Matching a required volume per atom within crystals that contain bismuth

This entry searches 11 crystals that contain bismuth for a volume per atom of 23.1 Å³ within 0.3 Å³, calculating one candidate at a time by PET-OMat-S+D3(BJ) in UPET 0.3.1. The table below gives the known mean atomic mass of all candidates.

| candidate | mean atomic mass (u) |
|---|---|
| ScBi2SbTe3S3 (Cm) | 106.37 |
| Bi4Sb3AsTe6Se6 (Pm) | 125.78 |
| Be2BiI (P3m1) | 88.48 |
| BiSbTe2 (P3m1) | 146.48 |
| Bi2Sb2Te5Se (P2/m) | 137.85 |
| BiSb3Te4Se2 (Pm) | 124.26 |
| Bi4Se3 (R-3m) | 153.26 |
| BiSbS3 (Cm) | 85.38 |
| BiPTe2Se (R3m) | 114.83 |
| NaBiS2 (R-3m) | 74.02 |
| InBi3S6 (R3m) | 93.41 |

Among crystals that contain bismuth, a higher mean atomic mass has mostly gone with a larger volume per atom in earlier results. I let this guide which candidate to try.

Be2BiI comes first and gives 25.2 Å³. Too high. I therefore pick NaBiS2, whose mean atomic mass is lower at 74.02 u, and obtain 23.2 Å³. The search is complete after two runs, since this is the crystal sought.